In this section I try to find which of 14 crystals of space group Cm that contain nitrogen has a formation energy of -0.95 eV/atom to within 0.04 eV/atom, calculating the formation energy of one candidate after another with PBE+D3(BJ) in CP2K.

The volume per atom of each candidate is already known from earlier calculations and is listed in the table below.

<table>
<tr><th>candidate</th><th>volume per atom (Å³)</th></tr>
<tr><td>Al4GaInN6</td><td>11.448</td></tr>
<tr><td>Al4In4P7N</td><td>21.497</td></tr>
<tr><td>AlB5PN5</td><td>11.914</td></tr>
<tr><td>Al5InN6</td><td>11.240</td></tr>
<tr><td>Al4Ga4P7N</td><td>19.008</td></tr>
<tr><td>Al4B4P7N</td><td>14.439</td></tr>
<tr><td>GaB3P2N2</td><td>12.008</td></tr>
<tr><td>Al3In2As4N</td><td>22.109</td></tr>
<tr><td>GaB3As2N2</td><td>13.011</td></tr>
<tr><td>Al3Ga2InN6</td><td>11.674</td></tr>
<tr><td>GaB3Sb2N2</td><td>15.044</td></tr>
<tr><td>Al2Ga3InN6</td><td>11.888</td></tr>
<tr><td>InB5PN5</td><td>12.565</td></tr>
<tr><td>Ga2In4As3N3</td><td>19.854</td></tr>
</table>

For crystals of space group Cm that contain nitrogen, earlier results indicate that a larger volume per atom usually goes together with a higher formation energy. This helped in deciding which candidate to try.

I started with GaB3As2N2, and its formation energy comes out as -0.18 eV/atom. The value is above the target, so the search moves to a candidate with a smaller volume per atom. This is Al5InN6, whose volume per atom is 11.240 Å³, and it gives -1.22 eV/atom. Drawing a straight line through the last two results, the target would be reached at a volume per atom of about 11.700 Å³, so the nearest remaining candidate, Al3Ga2InN6 (11.674 Å³), was calculated next and gives -0.91 eV/atom. As this falls within the allowed deviation from -0.95 eV/atom, this crystal is the one that was sought, and the search stopped here.